We sought to identify which of 11 crystals that contain selenium has a volume per atom of 31.13 Å³, to within 0.40 Å³, by calculating the volume per atom of one candidate at a time with r2SCAN+SOC in the unnamed plane-wave code.

The candidates and their known mean atomic masses are listed in the table below.

```
candidate	structure	mean atomic mass (u)
Be4HgSe4S	Imm2	58.46
Hg6Te3SeS2	P31m	144.12
CdPtTeSe	P4/mmm	128.52
Al3AgAs2Se2	P-4m2	62.08
Cd6Te3SeS2	P31m	100.03
LiIn2BiSe2	I-4m2	100.58
AlWSe4	Cmmm	87.78
Sn2SeS3	R-3m	68.76
Zn6Te3SeS2	P31m	76.51
SnSe	rock salt	98.84
Al3InSe4	Pm-3m	63.96
```

For crystals that contain selenium, previous calculations indicate that those with a higher mean atomic mass mostly also have a larger volume per atom, and the next candidate was chosen on this basis.

We began with AlWSe4, for which the volume per atom was calculated to be 22.47 Å³. With the result below the target, the search moved to Hg6Te3SeS2, whose mean atomic mass is higher at 144.12 u, and obtained 30.93 Å³. As the value lies within the tolerance, this is the crystal sought, found after two runs.